## The minimum direct gap of crystals of four elements: locating a crystal with a wanted value

The question is which of 10 crystals of four elements has a minimum direct gap of 1.8 eV, within 0.1 eV. It is answered by calculating the minimum direct gap of the candidates one by one, with HSE06@PBE in GPAW. The crystal structures used here had been relaxed beforehand with a different method, PBE+D3(BJ). The table below gives the known mean atomic mass of all candidates.

| candidate | structure | mean atomic mass (u) |
|---|---|---|
| AgPH2O2 | C2/m | 28.8 |
| ZrHf3Se4S4 | P3m1 | 89.2 |
| GaB3PN3 | Pmm2 | 21.9 |
| YTaBr2Cl6 | P1 | 64.2 |
| AgBiTeSe | R3m | 130.9 |
| AlB5As3N3 | C2 | 29.0 |
| LiPH2O2 | C2/m | 12.0 |
| AlPTe2S2 | C2 | 62.9 |
| ZrHfSn2S8 | Pm | 63.6 |
| Li3AlGa2S6 | C2 | 31.6 |

Earlier results for crystals of four elements show that those with a higher mean atomic mass mostly have a smaller minimum direct gap. This is used to guide the choice of the next candidate.

The first candidate is LiPH2O2, for which a minimum direct gap of 6.8 eV is obtained. This result is too high, so a crystal with a higher mean atomic mass is chosen next: AgBiTeSe, whose mean atomic mass is 130.9 u. It gives 1.3 eV. A lower mean atomic mass should bring the value up, so ZrHf3Se4S4 is chosen, with 89.2 u. Its result is 1.4 eV. This result is too low, so a crystal with a lower mean atomic mass is chosen next: YTaBr2Cl6, whose mean atomic mass is 64.2 u. It gives 3.1 eV. The search ends without a match. From the results obtained so far and the rule used to guide the search, the wanted crystal is expected to have a mean atomic mass between 64.2 u and 89.2 u, but none of the untried candidates falls in that range. The closest result, 1.4 eV, was obtained for ZrHf3Se4S4.